This search looks among 15 crystals of four elements for an elastic constant C33 of 82.87 GPa within 8.00 GPa. Candidates are taken one by one, and each is calculated with LDA in CP2K.

The following table collects the mean nearest-neighbour distance of the candidates, as obtained in earlier calculations.

\begin{tabular}{lr}
\hline
candidate & mean nearest-neighbour distance (Å) \\
\hline
AlInCdO4 (R3m) & 1.98 \\
AlIn2SbAs2 (P3m1) & 2.59 \\
GeBi2Te3S (R3m) & 2.91 \\
SnPb2SeS2 (I4/mmm) & 2.89 \\
ScGeBiTe4 (R3m) & 2.91 \\
AlGa2SbP2 (P3m1) & 2.38 \\
AlSbPN (R3m) & 2.12 \\
InBAsP (P3m1) & 2.13 \\
Mg2HgSeS2 (P3m1) & 2.48 \\
AlIn2AsP2 (I-4m2) & 2.47 \\
AlGa2SbAs2 (P3m1) & 2.46 \\
Al2CdSnO6 (P-3m1) & 1.90 \\
LaYGeI2 (R3m) & 3.02 \\
SiGePbC (P3m1) & 2.09 \\
ZnPb2Te2S (P-3m1) & 2.88 \\
\hline
\end{tabular}

For crystals of four elements, earlier results suggest that the elastic constant C33 is mostly lower where the mean nearest-neighbour distance is larger. We use this as a guide.

Starting with ScGeBiTe4, we obtain 67.66 GPa. This is too low, so we move to a crystal with a smaller mean nearest-neighbour distance: ZnPb2Te2S, with 2.88 Å. It gives 85.86 GPa. This matches the target of 82.87 GPa within the tolerance, so this crystal is the one we were looking for, found after two runs.